We search 13 crystals that contain gallium for a formation energy of −0.587 eV/atom. The tolerance is 0.040 eV/atom. Candidates are calculated one after the other with PBEsol in VASP.

The volume per atom of the candidates, from earlier calculations, is listed below.

| candidate | structure | volume per atom (Å³) |
|---|---|---|
| Sc2GaN3 | I4/mmm | 10.7 |
| Al2Ga2Sb3P | P-4m2 | 26.7 |
| GaInS3 | R32 | 19.9 |
| Ga3Ni2Ru | P-3m1 | 12.5 |
| GaAgHg2Te4 | I-42m | 32.2 |
| Zr3Ga2 | P4/mbm | 19.4 |
| SmGa2FeNi | I-4m2 | 16.5 |
| GaInP2 | Pmn2_1 | 22.6 |
| KNaAlGaTe4 | I222 | 29.5 |
| Ga3In5Te8 | C2 | 29.6 |
| YAl6GaN8 | C2/m | 9.4 |
| Ga2In2Bi3As | Pmm2 | 32.2 |
| AlGa3Bi2SbP | Cm | 27.7 |

Among crystals that contain gallium, those with a larger volume per atom mostly have a higher formation energy, according to earlier results. The search uses this trend.

A first calculation, for Ga2In2Bi3As, gives 0.022 eV/atom. Too high, so a crystal with a smaller volume per atom is tried: GaInS3, at 19.9 Å³, which gives −0.553 eV/atom. This crystal is the one sought, and the search stops.